**Solution: tuning the mean nearest-neighbour distance of KNiP3O9 (R3) through the biaxial strain in the (11-20) plane**

The task is to find the biaxial strain in the (11-20) plane that brings the mean nearest-neighbour distance of KNiP3O9 (R3) to 1.655 Å within 0.001 Å. I use CHGNet 0.3.0 in the chgnet package for each run. For the calculations, I am limited to -1.5, -0.75, 0, +0.75 and +1.5 %.

My first calculation is at −1.5 %, and the result is 1.652 Å.

−0.75 % is the next setting I try, because the value is too low and stretching a crystal usually moves its atoms apart. It yields 1.655 Å.

That is close enough to the target of 1.655 Å, and I stop.